Calculations with PBEsol in VASP are used to find, among 10 films with (010) faces, a crystal whose ionisation energy equals 4.76 eV to within 0.08 eV. Only one candidate is calculated at a time. For each candidate, the mean nearest-neighbour distance has been obtained in earlier calculations. These values are collected in the table below.

```
candidate,crystal structure,film,mean nearest-neighbour distance (Å)
YSc2AlInN5(010),Imm2,6.9 Å,2.1790
AlB3As2P2(010),Cm,6.8 Å,2.0250
ZnCdO2(010),Pmc2_1,12.0 Å,2.0015
Li2AlGaO4(010),C2/m,7.1 Å,1.8960
Zn2SO(010),Cm,5.2 Å,1.9927
In2SbAs(010),Cm,6.7 Å,2.6807
HfO2(010),P2_12_12,10.3 Å,2.0001
GaIn4As4P(010),Imm2,6.3 Å,2.5628
TaVO5(010),P2_1/m,3.7 Å,1.7661
Ge2SnN4(010),P2_1/m,8.0 Å,1.8381
```

For films with (010) faces, a larger mean nearest-neighbour distance has been found in earlier results to go mostly with a lower ionisation energy, and the selection was guided accordingly.

1. The first candidate is TaVO5(010), for which an ionisation energy of 6.90 eV is obtained.
2. Since the value is too high, the search moves to a larger mean nearest-neighbour distance. For GaIn4As4P(010), with 2.5628 Å, 4.85 eV is obtained.
3. From a linear estimate, a mean nearest-neighbour distance of about 2.5978 Å is expected to give the target. The calculation is therefore performed for In2SbAs(010) (2.6807 Å), the closest remaining candidate, giving 4.75 eV.

As this value lies within the tolerance of the target, the search among the crystals was concluded with this candidate.